Finding a target work function among single layers

Among 12 single layers, we looked for one with a work function of 5.30 eV, within 0.06 eV. The work function was calculated with PBE+D3(BJ) in VASP, candidate by candidate. The table shows the mean nearest-neighbour distance of the candidates, as found in earlier calculations.

| candidate | mean nearest-neighbour distance (Å) |
|---|---|
| Sc2Bi2As3I3 | 2.794 |
| ZrTiSe2S2 | 2.499 |
| VPt3Se8 | 2.514 |
| Hf3TaSe8 | 2.639 |
| HfTaSn2S8 | 2.515 |
| HfTaPtSe6 | 2.549 |
| WMoTe2S2 | 2.531 |
| NbWS4 | 2.422 |
| AlSb | 2.785 |
| Cu3Bi2 | 2.544 |
| YTe3 | 3.102 |
| TaSnSe2S2 | 2.557 |

Among single layers, a larger mean nearest-neighbour distance had mostly gone with a smaller work function in earlier results. We used this to choose.

We started with NbWS4. It gave 5.84 eV. Above the target. A crystal with a larger mean nearest-neighbour distance was needed. We took Hf3TaSe8 (2.639 Å), which gave 4.98 eV. A straight line through the last two results put the target at a mean nearest-neighbour distance of about 2.558 Å. Of the crystals left, TaSnSe2S2 came nearest, with 2.557 Å. It gave 5.32 eV. That result lay within the tolerance. This was the crystal looked for, found after three runs.